# On the strain along [010] under uniaxial stress required for a given transverse strain of Pt8SeS7 (P1)

This section seeks the strain along [010] under uniaxial stress that brings the transverse strain of Pt8SeS7 (P1) to 0.58 % within 0.05 %, using a series of HSE06 calculations in VASP. The set of settings at which calculations were possible is limited to -1.6, -0.8, +0.8 and +1.6 %.

A first run is made at -0.8 %, giving 0.28 %.

The value obtained so far is too low. Since a crystal that is stretched in one direction usually shrinks across it, the next run uses -1.6 %, which gives 0.55 %. The result is therefore within the tolerance, and the search concludes.